The aim was a volume per atom of 13.650 Å³ for SrHfO3 (Pnma), with a tolerance of 0.030 Å³, reached by varying the biaxial strain in the (001) plane. All runs were done in Quantum ESPRESSO 7.5 at the PBEsol level. Runs were available for 0, +1.2, +2.4 and +3.6 %, and only for these.

At +3.6 %, the starting point, the result was 14.060 Å³.

The result up to this point was too high, and stretching a crystal usually gives it more volume. The search accordingly moved to +1.2 %, where the value was 13.671 Å³.

With this the target of 13.650 Å³ was met within the tolerance, and the search stopped.